Calculations with GPAW at the HSE06@PBE level were carried out candidate by candidate to find which of 14 films that contain gallium has an ionisation energy of 6.018 eV within 0.100 eV. Structural relaxation preceded these calculations and was done with PBE.

Earlier calculations provide the band gap for every candidate, as summarized below.

| candidate | crystal structure | film | band gap (eV) |
|---|---|---|---|
| GaP(110) | zinc blende | 3.9 Å | 2.63 |
| Ga2TeS2(100) | I4_1md | 14.5 Å | 2.69 |
| AlGaTeO6(100) | P-42_1m | 9.1 Å | 2.74 |
| NbGaO4(100) | Cmmm | 9.8 Å | 2.05 |
| Ga3InP4(11-20) | P3m1 | 7.9 Å | 2.39 |
| Ga2AsP(11-20) | P3m1 | 5.9 Å | 1.57 |
| AlGaSbAs(11-20) | R3m | 6.3 Å | 0.66 |
| Al4GaAs2P3(100) | Imm2 | 7.9 Å | 2.04 |
| GaAs(110) | zinc blende | 8.1 Å | 1.67 |
| GaN(10-10) | – | 11 Å, Ga at the surface | 2.63 |
| AlGa2Sb3(100) | Imm2 | 6.6 Å | 0.64 |
| Al10Ga5As9P6(100) | – | 10 Å, P at the surface | 1.56 |
| Al2GaAs2P(010) | Cm | 8.0 Å | 1.92 |
| Al5GaN6(10-10) | P31m | 14.1 Å | 4.16 |

In earlier results for films that contain gallium, crystals with a larger band gap mostly had a higher ionisation energy as well, which guides the selection here.

1. For the first candidate, Ga3InP4(11-20), the calculation gives 5.897 eV.
2. As the result is too low, GaP(110) was taken next because of its larger band gap, 2.63 eV, and it gives 6.074 eV.

With this result, the search has found the crystal it was looking for, after two runs.